### Screening of crystals of space group P4/mmm that contain oxygen by volume per atom

Which of 10 crystals of space group P4/mmm that contain oxygen has a volume per atom of 11.7 Å³, within 0.2 Å³? The volume per atom is calculated for one candidate at a time, with PBE in VASP.

Below, the mean atomic mass, already known for every candidate, is listed.

| candidate | mean atomic mass (u) |
|---|---|
| Sr2HfMnO6 | 50.5 |
| Ca2VNiO6 | 28.6 |
| CaRuSeO2 | 50.4 |
| SrFeO2 | 43.9 |
| Y2TiCoO6 | 38.1 |
| BaAl2PbO6 | 49.4 |
| Ba2CrNiO6 | 48.1 |
| CaCoO2 | 32.8 |
| Ag6IClO2 | 84.2 |
| ZrGe2SnO6 | 45.1 |

In the earlier results for crystals of space group P4/mmm that contain oxygen, the volume per atom was mostly larger for crystals whose mean atomic mass is higher. This trend guided the order in which candidates were examined.

The first candidate is Ca2VNiO6, and its volume per atom comes out as 10.8 Å³.

Since the value is too low, a candidate with a higher mean atomic mass is chosen. CaCoO2 (32.8 u) gives 11.8 Å³.

The target of 11.7 Å³ is matched within the tolerance by this crystal, and the search was closed after two runs.